At which strain along [010] under uniaxial stress does In6Se7 (P2_1/m) have a uniaxial stress of 0.80 GPa, within 0.08 GPa? This is determined with PET-OMat-S calculations in UPET 0.3.1. Calculations can be set up at -1.6, -0.8, +0.8 and +1.6 % and at no other settings.

Run 1 is at +0.8 %: 0.41 GPa. The current value is too low, and more stretching needs more tensile stress. The search therefore moves to +1.6 %. The result there is 0.79 GPa. The result lies within the tolerance, and no further runs are needed.